The goal is a volume per atom of 16.896 Å³ for ZrSi (Pnma), give or take 0.080 Å³. The question is what biaxial strain in the (001) plane gets there. We use r2SCAN calculations in the unnamed plane-wave code to find out. Runs were possible at a fixed set of settings only. These were -3, -1.5, 0, +1.5 and +3 %.

The search begins at 0 %, with a result of 17.663 Å³. The search tries -3 % next and gets 16.880 Å³. The reason for this choice is simple. The value was too high, and stretching a crystal usually gives it more volume.

The target is reached, and the search ends after two runs. Between the runs, interpolation places the exact target of 16.896 Å³ at around -2.94 %.